Candidates for a given shear modulus among crystals that contain indium

The question addressed is which of 12 crystals that contain indium has a shear modulus of 15.60 GPa, within 1.00 GPa. The shear modulus is calculated one candidate at a time with MACE-MPA-0 in MACE 0.3.16. The following table lists the volume per atom of the candidates, taken from earlier calculations.

| candidate | structure | volume per atom (Å³) |
|---|---|---|
| Al3In3AsP5 | P3m1 | 24.0 |
| AlGa2In3Sb6 | P31m | 32.9 |
| In3Ni2Cu | Cmmm | 18.1 |
| Al3Ga2InP6 | Pm | 21.7 |
| InAgPt6 | P4/mmm | 16.3 |
| GaIn3Cu4O8 | P2/m | 13.6 |
| InSe | rock salt | 26.5 |
| Sc2AlIn3N6 | P1 | 14.6 |
| ScAlIn2N4 | R3m | 11.5 |
| ScTiInSiO7 | P1 | 13.0 |
| In5As2P3 | I-4m2 | 27.8 |
| Al2In5As5P2 | R3m | 26.9 |

In choosing candidates, use is made of earlier results for crystals that contain indium, in which a lower shear modulus was mostly found where the volume per atom was larger. A first calculation was made for In3Ni2Cu, giving 41.88 GPa. The last result lies above the target, which points to a crystal with a larger volume per atom. InSe, at 26.5 Å³, produces 16.20 GPa. The target is reached with InSe, whose result is 16.20 GPa, after two runs.